For Ti2NbRu4Mo (Pmmm), the biaxial strain in the (100) plane is to be found at which the density comes to 9.70 g/cm³, with a tolerance of 0.02 g/cm³. The runs are done with PBE in the unnamed code. The runs are restricted to -3.6, -2.4, -1.2 and 0 %.

The search is started at 0 %, where 9.54 g/cm³ results. It is known that stretching a crystal usually lowers its density. With the current value too low, the search was therefore moved to -2.4 %, which gave 9.77 g/cm³. About -1.7 % is obtained as a linear estimate from the last two runs. -1.2 % is the nearest setting available, and 9.66 g/cm³ is found there. The search ends without a setting inside the tolerance. Of the two neighbouring settings -2.4 % and -1.2 %, whose results enclose the target of 9.70 g/cm³, the closer one is -1.2 %, at 9.66 g/cm³. Linear interpolation between them places 9.70 g/cm³ at about -1.6 %.

The runs described in this section are listed below in chronological order.

```
strain (%)  density (g/cm³)
0                      9.54
-2.4                   9.77
-1.2                   9.66
```